The task is to identify, among 12 films that contain platinum, one with a density of states near the Fermi level of 2.01 states/eV per atom within 0.04 states/eV per atom. Calculations with PBE in VASP are carried out for one candidate at a time. The table below records the mean nearest-neighbour distance of the candidates, taken from earlier calculations.

| candidate | crystal structure | film | mean nearest-neighbour distance (Å) |
|---|---|---|---|
| Al2PtRh(110) | P4/mmm | 4.4 Å | 2.56 |
| Fe3Pd2Pt(110) | P4/mmm | 7.7 Å | 2.61 |
| Al3CuPt(11-20) | P3m1 | 6.4 Å | 2.50 |
| PdPt3(111) | Cu3Au type | 9.1 Å | 2.78 |
| CuPt(11-20) | R-3m | 8.2 Å | 2.61 |
| CoPt(101) | P4/mmm | 8.7 Å | 2.57 |
| FeNiPt2(110) | P4/mmm | 3.8 Å | 2.55 |
| PtIrSi2(010) | P2_1/m | 7.2 Å | 2.36 |
| TiPtSi2(010) | Pmc2_1 | 9.4 Å | 2.42 |
| PtSi(010) | Pnma | 7.3 Å | 2.39 |
| Ti2NiPtSi4(010) | – | 13 Å, Ni at the surface | 2.46 |
| CoNiPt(001) | P2/m | 19.2 Å | 2.54 |

The choice among the candidates draws on earlier results for films that contain platinum, in which those with a larger mean nearest-neighbour distance mostly also have a higher density of states near the Fermi level.

The search started from PtIrSi2(010), for which the calculated density of states near the Fermi level is 0.43 states/eV per atom.

Because the result is too low, a candidate with a larger mean nearest-neighbour distance followed, namely PdPt3(111) with 2.78 Å. The calculated value is 2.01 states/eV per atom.

As this agrees with the target of 2.01 states/eV per atom, the crystal in question is the one sought, found after two runs.